We looked for the biaxial strain in the (0001) plane at which the minimum direct gap of AlGaO3 (R3c) comes to 3.80 eV, give or take 0.02 eV. All runs were done with PBE in VASP 6.6.1. Runs exist for -1.6, -0.8, 0, +0.8 and +1.6 % and for no other settings.

Starting at +0.8 %, we get 3.60 eV. This is too low. A single run can't tell us which way to move, so the next run is at 0 %, giving 3.71 eV. Going by a straight line through the last two runs, the target should be at about -0.65 %. Running at the nearest setting, -0.8 %, gives 3.81 eV. It is within the tolerance, so the search is done after three runs.